# Finding a wanted formation energy among crystals that contain hafnium

Which of 14 crystals that contain hafnium has a formation energy of −1.221 eV/atom, within 0.100 eV/atom? You calculate the formation energy for one candidate at a time with PBE in VASP 6.6.1.

For each candidate we already know the mean nearest-neighbour distance from previous calculations, as the table shows.

```
candidate              mean nearest-neighbour distance (Å)
Hf5CN4 (C2/m)                                       2.2542
Sr2HfNbO6 (I4/m)                                    2.1688
ZrHfTi2O8 (C222)                                    1.9983
HfTiS4 (P-4m2)                                      2.4771
Rb2HfCdSe4 (P-6m2)                                  2.7780
Na2HfWO6 (C2)                                       2.0381
HfTiC2 (Cm)                                         2.2118
BaSrHfNbO6 (P4_2/mmc)                               2.2182
HfVO4 (I-4m2)                                       1.9693
Hf2TaNbV8 (R3m)                                     2.6705
HfTi2Si2 (I4/mmm)                                   2.5269
Ca2Hf3PbO9 (P4/mmm)                                 2.2176
Zr3Hf2Pb5O15 (R3m)                                  2.1259
Zr2HfTiO8 (I-4)                                     1.9840
```

We pick candidates with a simple rule that holds for crystals that contain hafnium: a larger mean nearest-neighbour distance usually comes with a higher formation energy.

You start with Sr2HfNbO6, which gives −3.097 eV/atom. The value is too low. Next is HfTi2Si2, whose mean nearest-neighbour distance of 2.5269 Å is larger, and the result is −0.614 eV/atom. From a linear estimate, the target sits at a mean nearest-neighbour distance of about 2.4394 Å. HfTiS4, with 2.4771 Å, is the nearest candidate left and gives −1.106 eV/atom. Since the value exceeds the target, Hf5CN4 comes next, with a smaller mean nearest-neighbour distance of 2.2542 Å. It gives −1.645 eV/atom. The search ends here without a match. The results so far and the rule that guides the search place the mean nearest-neighbour distance of the wanted crystal between 2.2542 Å and 2.4771 Å, but none of the untried candidates lies in that range. The closest result is that of HfTiS4, at −1.106 eV/atom.